Matching a wanted volume per atom for Li2PNO2 (Cmc2_1) by adjusting the biaxial strain in the (010) plane

Question: at which biaxial strain in the (010) plane does the volume per atom of Li2PNO2 (Cmc2_1) reach 9.690 Å³, within 0.020 Å³? We answer it with calculations using PBEsol in the unnamed plane-wave code. The available settings are 0, +1, +2 and +3 %. There are no runs at any other setting.

We start at +3 %. That gives 9.983 Å³.

The value so far is too high. Since stretching a crystal usually gives it more volume, the next setting to try is +2 %, on the side that this points to. It gives 9.837 Å³.

A linear estimate from the last two runs gives about +1.0 %. The closest available setting is +1 %, and it gives 9.694 Å³.

That meets the target of 9.690 Å³ within the tolerance, which ends the search.